Here are 10 crystals that contain indium. We want one whose maximum zone-centre phonon frequency without LO shift comes to 368 cm⁻¹, within 8 cm⁻¹. Candidates are calculated one after another with LDA in SIESTA 5.4.2.

The mean atomic mass of each candidate is known in advance, as the table shows:

```
candidate  structure  mean atomic mass (u)
Ga3InSe4        P3m1                    80
InTe           P-6m2                   121
InTe        P6_3/mmc                   121
GaInSbAs        P3m1                    95
In4TeSeS2       P3m1                    91
InCuSe2        I-42d                    84
GaInTeSe       P-6m2                    98
InBSbN           R3m                    65
InPbTe          R-3m                   150
InTlI2        P4/mmm                   143
```

Among crystals that contain indium, a higher mean atomic mass usually goes with a lower maximum zone-centre phonon frequency without LO shift. The search uses this as a guide. First up is InTe (P-6m2), with a result of 215 cm⁻¹. The result is too low. The next pick is GaInTeSe, with a lower mean atomic mass of 98 u. It returns 296 cm⁻¹. The last two results define a straight line. It reaches the target at a mean atomic mass of roughly 78 u. Ga3InSe4, at 80 u, is the nearest candidate left, and it gives 311 cm⁻¹. That is too low, so the next candidate should have a lower mean atomic mass. The choice is InBSbN, whose mean atomic mass is 65 u. It gives 923 cm⁻¹. Here the search comes to an end. The results and the guiding rule suggest that the mean atomic mass of the wanted crystal lies between 65 u and 80 u. Every untried candidate lies outside that range. The best result, 311 cm⁻¹, belonged to Ga3InSe4. That closes the search after four runs.